We want the thickness of a film with (010) faces at which Ga4As3P (Cm) has an ionisation energy of 5.71 eV, with a tolerance of 0.02 eV. Each run is an HSE06@PBE calculation in GPAW. Before these calculations, the structures had been relaxed with PBE, which is a different method. The available settings are 4, 6, 8 and 10.1 Å. Values between them cannot be run.

Run 1 is at 10.1 Å and gives 5.40 eV. The result of the first run, made at the edge of the range of settings, was below the target. This leaves settings on one side only. Of these, 8 Å is run next, with the result 5.43 eV.

The target is not yet reached, but the direction is correct. The next setting is 4 Å, which gives 5.72 eV. This lies within the tolerance around the target, and the search is complete after three runs.

The table below lists all runs described above, in the order in which they were made.

| thickness (Å) | ionisation energy (eV) |
|---|---|
| 10.1 | 5.40 |
| 8 | 5.43 |
| 4 | 5.72 |